Which of these 10 crystals that contain selenium has a Fermi velocity of 5.5 ×10⁵ m/s, within 0.1 ×10⁵ m/s? We find out by calculating one candidate after another with LDA in SIESTA. All structures were first relaxed with PBEsol. The calculations here then started from them. For each candidate we already have the mean atomic mass:

| candidate | structure | mean atomic mass (u) |
|---|---|---|
| VSe | rock salt | 64.96 |
| InAgSeS | R3m | 83.43 |
| CrCuTeSe | P3m1 | 80.53 |
| HgPbSeS | Pmm2 | 129.71 |
| CrCoTeSe | P3m1 | 79.38 |
| CrFeTeSe | P3m1 | 78.60 |
| GaCuSe2 | P3m1 | 72.80 |
| ZrSe2 | fluorite | 83.06 |
| NiTeSe | P3m1 | 88.42 |
| VSe | wurtzite | 64.96 |

Earlier results on crystals that contain selenium link the two properties. Where the mean atomic mass is higher, the Fermi velocity is mostly higher as well, and this guides which candidate to try. The first run, for VSe (rock salt), gives 2.0 ×10⁵ m/s. Too low, so we go to a higher mean atomic mass: HgPbSeS (129.71 u), which gives 6.0 ×10⁵ m/s. Too high, so we go to a lower mean atomic mass: NiTeSe (88.42 u), which gives 5.5 ×10⁵ m/s. That settles it. This crystal is the one looked for.